Finding a suitable Young's modulus among crystals that contain gallium

The task is to find which of 13 crystals that contain gallium has a Young's modulus of 262.6 GPa, within 7.0 GPa. We shall calculate the Young's modulus with LDA in VASP 6.6.1, taking one candidate after another.

The table below lists the volume per atom of each candidate, taken from earlier calculations.

\begin{tabular}{lr}
\hline
candidate & volume per atom (Å³) \\
\hline
GaPd (CsCl type) & 14.020 \\
Al2Ga2InP5 (Imm2) & 20.818 \\
GaAlN2 (P3m1) & 10.693 \\
Al2Ga2InAs5 (R3m) & 23.303 \\
Ga2Au (antifluorite) & 18.254 \\
LiGa2Rh (Heusler) & 13.060 \\
GaInO3 (R3c) & 10.747 \\
AlGaSbAs (R3m) & 25.150 \\
Al3Ga3As5P (P3m1) & 21.884 \\
Ga3AsP2 (I-4m2) & 20.410 \\
YScGa2N4 (P2/m) & 10.808 \\
AlGaAu2O4 (R-3m) & 11.228 \\
ScGaCu2O4 (P-3m1) & 11.428 \\
\hline
\end{tabular}

Earlier results for crystals that contain gallium show that those with a larger volume per atom mostly have a lower Young's modulus. We use this to guide our choice.

We begin with LiGa2Rh, which gives a Young's modulus of 116.8 GPa. That falls short of the target, so we choose a candidate with a smaller volume per atom, namely GaAlN2 at 10.693 Å³. The calculation gives 295.7 GPa. If we draw a straight line through the last two results, the target falls at a volume per atom of roughly 11.131 Å³. The closest remaining candidate is AlGaAu2O4 (11.228 Å³), which gives 190.7 GPa. Too low. Following the rule of thumb, we move to a smaller volume per atom and try GaInO3 (10.747 Å³), which gives 215.5 GPa. It is worth pausing to see why we stop here. The guiding rule, together with what we have calculated, tells us that volume per atom ought to lie between 10.693 Å³ and 10.747 Å³. When we check the remaining candidates, none of them does. The best result we obtained was for GaAlN2, at 295.7 GPa, after four runs in all.